Which biaxial strain in the (001) plane gives CrWSi2Ge2 (Amm2) the volume per atom we want?

I want the volume per atom of CrWSi2Ge2 (Amm2) to come to 13.88 Å³, within 0.03 Å³, and I search for the biaxial strain in the (001) plane that achieves this with PBE calculations in VASP 6.6.1. For this exercise, runs are possible at 0, +1, +2 and +3 % only.

At +3 %, the first result is 14.54 Å³. With the value too high, I look at what we know: stretching a crystal usually gives it more volume. This points me to +2 %, and that run gives 14.31 Å³. The linear estimate from the last two runs is about +0.1 %. I use 0 %, the nearest available setting, which gives 13.87 Å³. This is within the tolerance of the target, so I stop here after three runs.

Here are all of these runs in one table, in the order I carried them out.

| strain (%) | volume per atom (Å³) |
|---|---|
| 3 | 14.54 |
| 2 | 14.31 |
| 0 | 13.87 |